We searched 9 films that contain tantalum for one with a density of states near the Fermi level of 0.490 states/eV per atom, to within 0.020 states/eV per atom. Candidates were calculated one after the other with PBEsol in the unnamed code.

Earlier calculations give the mean nearest-neighbour distance of every candidate. These values are collected in the table below.

<table>
<tr><th>candidate</th><th>crystal structure</th><th>film</th><th>mean nearest-neighbour distance (Å)</th></tr>
<tr><td>TaGe2(0001)</td><td>P6_222</td><td>9.0 Å</td><td>2.6008</td></tr>
<tr><td>TaNbAsP(010)</td><td>Imm2</td><td>8.5 Å</td><td>2.5082</td></tr>
<tr><td>TiTaSi4(100)</td><td>Amm2</td><td>8.8 Å</td><td>2.4746</td></tr>
<tr><td>TaWMo(100)</td><td>Fmm2</td><td>4.8 Å</td><td>2.5264</td></tr>
<tr><td>TaNb4Ru5(100)</td><td>C2/m</td><td>6.6 Å</td><td>2.5743</td></tr>
<tr><td>Ta2AlC(11-20)</td><td>P6_3/mmc</td><td>7.7 Å</td><td>2.2794</td></tr>
<tr><td>TaAsP(010)</td><td>C2/m</td><td>8.3 Å</td><td>2.4362</td></tr>
<tr><td>Ta2BP(11-20)</td><td>R-3m</td><td>8.3 Å</td><td>2.2691</td></tr>
<tr><td>TaNb2Ru4W(010)</td><td>–</td><td>12 Å, W at the surface</td><td>2.5907</td></tr>
</table>

Earlier results for films that contain tantalum show that those with a larger mean nearest-neighbour distance mostly have a higher density of states near the Fermi level. We use this to guide the choice of candidates. We started with TaNb4Ru5(100), which gives 0.905 states/eV per atom. Since the result is too high, we moved to a smaller mean nearest-neighbour distance and calculated TaAsP(010) (2.4362 Å), obtaining 0.393 states/eV per atom. A straight line through the last two results puts the target at a mean nearest-neighbour distance of about 2.4624 Å. Of the candidates left, TiTaSi4(100) comes nearest (2.4746 Å), and it gives 0.490 states/eV per atom. With this result, the crystal is identified after three runs.